**Adjusting biaxial strain in the (001) plane to set the volume per atom of CaZr3Pb2O9 (P4mm)**

The aim was a volume per atom of 14.149 Å³ for CaZr3Pb2O9 (P4mm), with a tolerance of 0.007 Å³, reached by varying the biaxial strain in the (001) plane. All runs were done in VASP 6.6.1 at the PBEsol level. Runs were available for -1.5, -1, -0.5 and 0 %, and only for these.

The run at 0 % came first and yielded 14.293 Å³.

The result up to this point was too high, and stretching a crystal usually gives it more volume. The search accordingly moved to -1 %, where the value was 14.186 Å³.

A straight line through the last two runs reached the target at about -1.35 %. The nearest available setting was -1.5 %, which gave 14.149 Å³.

The result lay within the tolerance of the target, so no further runs were made.